# Finding a suitable band gap among crystals of space group P4/nmm that contain oxygen

I wanted to find out which of 13 crystals of space group P4/nmm that contain oxygen had a band gap of 1.892 eV, within 0.080 eV. The candidates were calculated one at a time with r2SCAN+rVV10 in VASP. The crystal structures used here had been relaxed beforehand with PBE+D3(BJ).

The mean atomic mass of each candidate was already known and is listed in the following table.

| candidate | mean atomic mass (u) |
|---|---|
| Bi2Te2O | 137.8 |
| SnPbO2 | 89.5 |
| YIO | 77.3 |
| ZnO | 40.7 |
| P2Te2O | 66.6 |
| SbBrO | 72.6 |
| Ca2FeClO3 | 31.3 |
| P2Se2O | 47.2 |
| PbO | 111.6 |
| MgSnO2 | 43.8 |
| As2Se2O | 64.8 |
| BiIO | 117.3 |
| SnO | 67.4 |

Since earlier results for crystals of space group P4/nmm that contain oxygen mostly paired a higher mean atomic mass with a larger band gap, this was used to decide which candidate to try. The first candidate was SnO, with a calculated band gap of 0.000 eV. This was too low, so a crystal with a higher mean atomic mass was chosen next: BiIO, whose mean atomic mass was 117.3 u. It gave 1.918 eV. This matched the target of 1.892 eV, and the search was stopped.